The aim was to find the biaxial strain in the (0001) plane that brings the mean nearest-neighbour distance of Sn3N4 (P6_3/m) to 2.0389 Å, within 0.0010 Å. The calculations used PBEsol in the unnamed plane-wave code. Calculations are available only at 0, +1, +2 and +3 %.

We started at 0 % and obtained 2.0298 Å. So far the result is too low. It is known that stretching a crystal usually moves its atoms apart. The search therefore moves to +2 %. There the value is 2.0456 Å.

A linear estimate from the last two runs places the target near +1.2 %. We used the nearest available setting, +1 %, and obtained 2.0384 Å. This meets the tolerance. In total, the search required three runs.